## Finding the shear strain between [1-100] and [0001] that gives VWC2 (P-6m2) a chosen Fermi velocity

For VWC2 (P-6m2), the question is which shear strain between [1-100] and [0001] gives a Fermi velocity of 4.774 ×10⁵ m/s within 0.004 ×10⁵ m/s. It is answered with PBEsol calculations, run in SIESTA 5.4.2. Calculations can be run only at the settings 0, +2.25, +4.5 and +6.75 %, so the answer has to be taken from among these values.

The first run, at +2.25 %, gives 4.767 ×10⁵ m/s. The value is below the target, and a single run does not show which way to go. A second run at +6.75 % gives 4.693 ×10⁵ m/s. That step was in the wrong direction. The next run is at 0 %, on the opposite side, and yields 4.776 ×10⁵ m/s. The result lies within the tolerance, and the search stops here.